The aim is a volume per atom of 14.543 Å³ for WSiGe (I4mm), within 0.030 Å³, and the biaxial strain in the (001) plane needed for it is determined by calculation (PBE, the unnamed code). Calculations can be carried out only at the following settings: -0.75, 0, +0.75 and +1.5 %.

A first run was made at -0.75 %, giving 14.370 Å³. It is known that stretching a crystal usually gives it more volume. As the current value is too low, 0 % is chosen for the next run, and a value of 14.540 Å³ is obtained. As the target is reached within the tolerance, the search is stopped. Two runs were made in all.